Which biaxial strain in the (0001) plane brings the strain normal to the plane of KYS2 (R-3m) to −0.90 %, give or take 0.20 %? The answer comes from PET-OMat-S calculations in UPET 0.3.1. Results are available for -3, -1.5, +1.5 and +3 %, and nowhere in between.

First, at −1.5 %: 0.93 %. The value so far is too high. Since a crystal that is stretched in a plane usually gets thinner across it, the next run uses +3 %, which gives −1.84 %.

A straight line through the last two runs reaches the target at about +1.5 %. The nearest available setting is +1.5 %, which gives −0.91 %. Since this lies within the tolerance of the target, no further runs are needed.